**Tuning the volume per atom of VWSe2S2 (P3m1) by biaxial strain in the (0001) plane**

This study addressed the biaxial strain in the (0001) plane required for a volume per atom of 18.335 Å³ in VWSe2S2 (P3m1), within 0.060 Å³. The volume per atom was calculated with PBE+D3(BJ) using VASP. Only the settings 0, +1, +2 and +3 % were available for the calculations.

The search began at 0 %, which gave 18.177 Å³. The result was too low, so the next setting was taken on the side indicated by the relation that stretching a crystal usually gives it more volume. +2 % was then calculated, giving 18.773 Å³.

A straight line through the last two runs reached the target at about +0.5 %. The nearest available setting, +1 %, gave 18.476 Å³. Between 0 % and +1 %, two adjacent settings, the result crossed the target of 18.335 Å³ without either value falling within the tolerance. The nearest result, 18.476 Å³, was obtained with +1 %. By linear interpolation, the target corresponded to about +0.5 %.